## Setting the in-plane stress of CsRbH2 (P4/mmm) by varying the biaxial strain in the (110) plane

We ask at which biaxial strain in the (110) plane the in-plane stress of CsRbH2 (P4/mmm) reaches 0.7 GPa, within 0.1 GPa. We answer this with PBEsol calculations in VASP. Calculations are available only at -2.4, -1.2, +1.2 and +2.4 %.

We start at −2.4 %. This gives −0.9 GPa. The result to date is too low. The next step follows from the fact that more stretching needs more tensile stress. Setting +1.2 % gives 0.4 GPa.

Fitting a straight line to the last two points gives roughly +2.0 %. The nearest setting we can use is +2.4 %. It returns 0.7 GPa. This agrees with the target within the tolerance, and the search ends.